## Locating the biaxial strain in the (0001) plane at which WMo3Se8 (P-6m2) reaches a set volume per atom

Question: at which biaxial strain in the (0001) plane does the volume per atom of WMo3Se8 (P-6m2) reach 20.651 Å³, within 0.030 Å³? We answer it with calculations using rev-vdW-DF2 in Quantum ESPRESSO 7.5. The available settings are 0, +0.5, +1 and +1.5 %. There are no runs at any other setting.

The first run is at 0 % and gives 20.594 Å³. Current value: too low. The physics says that stretching a crystal usually gives it more volume, so the next setting is +1 %, and it yields 20.880 Å³. The target is bracketed by 0 % and +1 %. The run at +0.5 %, between them, gives 20.721 Å³. So the target of 20.651 Å³ is bracketed by the neighbours 0 % and +0.5 %, yet both fall outside the tolerance. That ends the search with no setting found. 0 % is closest, giving 20.594 Å³. On a straight line between the two, the target would sit at about +0.22 %.